Screening crystals that contain niobium for a specified density of states near the Fermi level

We look among 11 crystals that contain niobium for one whose density of states near the Fermi level equals 0.49 states/eV per atom to within 0.02 states/eV per atom. Each candidate in turn receives a PW91 calculation in Elk. Before these calculations, we relax the crystal structures with PBEsol. We know the mean atomic mass of all candidates in advance, as the table below shows.

| candidate | structure | mean atomic mass (u) |
|---|---|---|
| NbMo | R-3m | 94.4 |
| NbN | rock salt | 53.5 |
| Nb2C | CdI2 type | 65.9 |
| TaNb | R-3m | 136.9 |
| NbW | R-3m | 138.4 |
| NbB | Cmcm | 51.9 |
| NbCo | CsCl type | 75.9 |
| NbVN2 | P4/mmm | 43.0 |
| NbAl | WC type | 59.9 |
| NbMoN2 | P4/mmm | 54.2 |
| NbAuP2 | R-3m | 88.0 |

Among crystals that contain niobium, a higher mean atomic mass mostly goes with a higher density of states near the Fermi level, as earlier results show. The search uses this relation to choose its candidates. For NbB, our first candidate, the calculation yields 0.24 states/eV per atom. We are below the target and move to NbCo, whose mean atomic mass of 75.9 u is higher. This gives 0.85 states/eV per atom. A linear estimate from the last two results places the target near a mean atomic mass of 61.7 u. We take NbAl, the closest of those left at 59.9 u, and obtain 0.70 states/eV per atom. The value lies above the target. We therefore choose NbN, with a lower mean atomic mass of 53.5 u, and obtain 0.48 states/eV per atom. With this crystal the search reaches its goal. It takes four runs in all.